**Finding the biaxial strain in the (0001) plane that gives Mg2ZnCdO4 (P3m1) the wanted mean nearest-neighbour distance**

Task: find the biaxial strain in the (0001) plane at which the mean nearest-neighbour distance of Mg2ZnCdO4 (P3m1) reaches 2.0127 Å, within 0.0007 Å. Calculations use optPBE-vdW in VASP 6.6.1. The run grid is fixed at -1.2, 0, +1.2 and +2.4 %. Points between these settings cannot be run.

The first run is at 0 %. It gives 2.0171 Å.

It is known that stretching a crystal usually moves its atoms apart. The value is too high, so −1.2 % is the next setting. It gives 2.0123 Å. This is within the tolerance. The search ends after two runs.